Which biaxial strain in the (110) plane brings the volume per atom of Li (fcc) to 21.95 Å³, within 0.06 Å³? MEAM calculations in LAMMPS give the answer. Settings are limited to 0, +1.2, +2.4 and +3.6 %.

First run at 0 %: 21.25 Å³. Because stretching a crystal usually gives it more volume, a value that is too low points to +2.4 % as the next setting. It gives 21.98 Å³. This is within tolerance of the target, so the search ends. By interpolation between runs, the value 21.95 Å³ falls at about +2.30 %.